The aim was to find the pressure that brings the density of Pb2TeSe (P4/mmm) to 8.299 g/cm³, within a tolerance of 0.030 g/cm³, on the basis of CHGNet 0.3.0 calculations carried out in the chgnet package. Runs can be carried out only at 0, 1, 2 and 3 GPa, with no intermediate settings.

The first run, at 0 GPa, gives 7.851 g/cm³. With the current value too low, the choice of the next setting follows from the fact that pressure raises the density. Accordingly, 2 GPa is calculated next and yields 8.280 g/cm³. This value is within the tolerance, so the search ends after two runs.